## Maximum zone-centre vibration frequency of Li3PS4 (I-42m) as a function of share of S replaced by Se

The question considered here is at which share of S replaced by Se the maximum zone-centre vibration frequency of Li3PS4 (I-42m) reaches 439.08 cm⁻¹, to within 4.00 cm⁻¹. It is answered by calculations with SevenNet-0+D3(BJ) in SevenNet 0.13.0. It should be understood that results can be obtained solely at 25, 50, 75 and 100 %.

The search begins at 100 %, where the value obtained is 349.03 cm⁻¹. The search began at a setting at the edge of the range, where the value proved too low. This leaves settings on a single side, of which 50 % comes next. Its result is 451.42 cm⁻¹. As 50 % and 100 % give results on opposite sides of the target, the next run is placed between them, at 75 %. Its result is 440.71 cm⁻¹. This value lies within the tolerance, so no further runs are needed.

The runs described above are listed below in the order in which they were carried out.

```
share replaced (%)  max. vibration at Γ (cm⁻¹)
100                                     349.03
50                                      451.42
75                                      440.71
```